### Finding a crystal with a given change in volume per atom among silver-doped crystals

We look for a crystal with a change in volume per atom of 1.39 %, within 0.10 %, among 12 silver-doped crystals. Each candidate is calculated separately with PET-OMat-S, using UPET. The distance to the site's neighbours of each candidate is already known from earlier calculations and is listed in the table below.

| candidate | crystal structure | defect | mean distance to neighbours (Å) |
|---|---|---|---|
| NaF | rock salt | Ag-doped, cell of 32 atoms | 2.46 |
| Pt | fcc | Ag-doped, cell of 27 atoms | 2.81 |
| CuPt7 | Fm-3m | Ag-doped, cell of 32 atoms | 2.83 |
| CoCuSi4 | R-3m | Ag-doped, cell of 24 atoms | 2.53 |
| MnZnS2 | P3m1 | Ag-doped, cell of 36 atoms | 2.52 |
| CdCu2SnTe4 | I-42m | Ag-doped, cell of 32 atoms | 2.77 |
| NaZnSb | P4/nmm | Ag-doped, cell of 24 atoms | 2.88 |
| CaCdAu2 | Heusler | Ag-doped, cell of 32 atoms | 3.08 |
| MgCu3Se2S2 | P3m1 | Ag-doped, cell of 32 atoms | 2.48 |
| La2CuO4 | Cmce | Ag-doped, cell of 28 atoms | 2.14 |
| ZnCd3Se2S2 | P3m1 | Ag-doped, cell of 32 atoms | 2.63 |
| MgF2 | rutile | Ag-doped, +1.5% biaxial strain in the (001) plane, cell of 24 atoms | 2.23 |

In earlier results for silver-doped crystals, candidates with a larger distance to the site's neighbours have mostly had a smaller change in volume per atom. This is used here to narrow the choice.

The first calculation, for Ag-doped La2CuO4, yields a change in volume per atom of 5.61 %. To bring the value down toward the target, we move to a larger distance to the site's neighbours with Ag-doped CdCu2SnTe4, whose distance to the site's neighbours is 2.77 Å. Its result is 1.45 %. This is the crystal the search was looking for, so no further candidates need to be checked.